The question here is at which biaxial strain in the (001) plane the volume per atom of Ge2Sn2Te3Se (Pm) reaches 29.397 Å³, within 0.040 Å³. It is answered with r2SCAN+rVV10 calculations in VASP. Calculations for this entry are available only at -0.5, 0, +0.5 and +1 %.

Starting at 0 %, the calculation gives 29.161 Å³. Given that stretching a crystal usually gives it more volume, a result that is too low calls for a move toward +1 %. The run there gives 29.607 Å³.

A straight line through the last two runs reaches the target at about +0.53 %. The nearest available setting is +0.5 %, which gives 29.374 Å³. At +0.5 % the calculation gives 29.374 Å³, which is close enough to 29.397 Å³. In all, three runs were needed.